At which pressure does the maximum zone-centre phonon frequency without LO shift of Co (hcp) come to 316.0 cm⁻¹, within 3.0 cm⁻¹? Calculations with PBEsol in the unnamed code answer this. No values are stored for settings other than 0, 5, 10, 15 and 20 GPa.

Starting at 0 GPa gives a value of 266.8 cm⁻¹. With the first run at an extreme setting and a result below the target, there is no room to go further out. The search continues with 10 GPa and obtains 300.0 cm⁻¹. A linear estimate from the previous two runs gives about 14.8 GPa. Next comes 15 GPa, the nearest available setting, with 315.1 cm⁻¹. This is within the tolerance, so the search ends here.